We search among 11 crystals of space group P3m1 that contain nitrogen for one with a density of states near the Fermi level of 0.319 states/eV per atom within 0.020 states/eV per atom, computing one candidate at a time with RPBE in SIESTA.

Before the search starts, we list the volume per atom of each candidate from earlier calculations.

```
candidate  volume per atom (Å³)
HfTiRuN3                  10.66
Ga2PN                     16.86
HfTiVN3                   10.28
HfTiMoN3                  10.73
CdGeN2                    14.77
TiWN                      12.47
Al3PN2                    13.69
HfTiWN3                   10.74
ZrHfCN                    12.67
GaIn2As2N                 24.11
TiMoN                     12.52
```

Among crystals of space group P3m1 that contain nitrogen, a larger volume per atom has mostly gone together with a lower density of states near the Fermi level in earlier results, and the search makes use of this.

The first candidate is HfTiWN3, and its density of states near the Fermi level comes out as 0.474 states/eV per atom. Too high. Next comes Al3PN2, with a larger volume per atom of 13.69 Å³. We obtain 0.108 states/eV per atom. The last two results define a line that meets the target at a volume per atom of roughly 11.99 Å³. We choose TiWN, with 12.47 Å³, and get 0.440 states/eV per atom. A straight line through the two latest results points to a volume per atom near 12.91 Å³. Of the candidates left, ZrHfCN (12.67 Å³) fits best. It gives 0.320 states/eV per atom. That is within the tolerance, so the search has found its crystal.